Among 14 crystals that contain oxygen, we want the one whose elastic constant C44 lies within 3.00 GPa of 87.36 GPa. We calculate the elastic constant C44 for one candidate at a time with PBE, using SIESTA. The formation energies of the candidates, known from earlier calculations, are as follows:

```
candidate                 formation energy (eV/atom)
NbO2 (P4_2/mnm)                               -2.548
Sr4Sb2O (I4/mmm)                              -1.703
SrZnO2 (P4/mmm)                               -1.903
LiHgO (P4/mmm)                                -0.975
Li2MoO4 (spinel)                              -2.219
MgIr2O4 (spinel)                              -1.119
Cu2GeO4 (I-42m)                               -0.807
ZrCdO3 (R32)                                  -2.482
NaLiNb2O4 (P-3m1)                             -2.369
ScZnInO4 (R3m)                                -2.157
AgWO3 (cubic perovskite)                      -1.459
SnO2 (fluorite)                               -1.313
KNaO (half-Heusler)                           -1.125
HfSi2SnO8 (I-4m2)                             -2.538
```

We rely on a trend seen earlier for crystals that contain oxygen: where the formation energy is higher, the elastic constant C44 is mostly lower. This helps decide which candidate comes next. The calculation for Cu2GeO4, our first candidate, returns 24.67 GPa. Since the value is too low, the next choice is NaLiNb2O4, whose formation energy of -2.369 eV/atom is lower. It yields 59.75 GPa. Too low. We move to a crystal with a lower formation energy, namely NbO2 (-2.548 eV/atom), which gives 87.80 GPa. That meets the requirement, and this crystal is the one the search was after. The search took three runs.